The aim is to find the biaxial strain in the (0001) plane at which AlGa4As3P2 (R3m) has a volume per atom of 21.194 Å³, to within 0.040 Å³. The runs use PBEsol in Quantum ESPRESSO. The settings available for the runs are -2.25, -1.5, -0.75 and 0 %, and no others.

We start at 0 % and get 21.663 Å³. Our value is too high, and stretching a crystal usually gives it more volume. The search therefore moves to -0.75 %, where we get 21.428 Å³.

From the last two runs, a linear estimate points to -1.50 %. Rounding to the nearest available setting, we run at -1.5 % and obtain 21.182 Å³. That result is close enough to the target of 21.194 Å³, and we stop after three runs.